Target: minimum direct gap of 0.921 eV for Ga4Te3Se (P3m1), within 0.010 eV. Setting to vary: strain along [0001] under uniaxial stress. Calculations with r2SCAN+D3(BJ) in VASP 6.6.1. The available settings are 0, +1, +2 and +3 %. Nothing in between can be run.

First calculation at 0 % gives 0.727 eV. The value from the first run was too low. That run was already at an end of the available settings. So the search moves to the one side left. Next is +2 %, with 0.870 eV. From a straight line through the last two results: about +2.7 %. Nearest setting, +3 %, gives 0.924 eV. This is within the tolerance of the target. The search ends.